The search asks which of 12 crystals of space group P-4m2 has a volume per atom of 12.2 Å³, within 0.7 Å³. The volume per atom is calculated with WC in Quantum ESPRESSO, one candidate at a time.

The table below gives the mean atomic mass of each candidate, which was already known before the search began.

```
candidate  mean atomic mass (u)
TiAlSb2                   79.59
GaAlSb2                   85.06
ZrHfO4                    55.62
ZrTiSe4                   75.83
GaAlN2                    31.18
MgZnO2                    30.42
GaAlAs2                   61.64
TiAlN2                    25.72
ZnCdO2                    52.45
AlInAs2                   72.91
ZrHfSe4                   97.60
GaSbN2                    54.87
```

For crystals of space group P-4m2, earlier results show that the mean atomic mass and the volume per atom mostly rise together, with a higher mean atomic mass usually meaning a larger volume per atom. This pattern guided which candidates were tried.

1. The first candidate is ZrHfSe4, which gives 23.2 Å³.
2. Since the value lies above the target, the search moves to a lower mean atomic mass and takes GaAlAs2 (61.64 u), which yields 22.9 Å³.
3. To bring the value down, the search turns to TiAlN2, which has a lower mean atomic mass of 25.72 u. Its result is 11.3 Å³.
4. A straight line through the last two results puts the target at a mean atomic mass of about 28.51 u. Of the candidates left, MgZnO2 comes closest, with 30.42 u, and gives 11.8 Å³.

That result matches the target of 12.2 Å³, so this crystal is the one that was sought.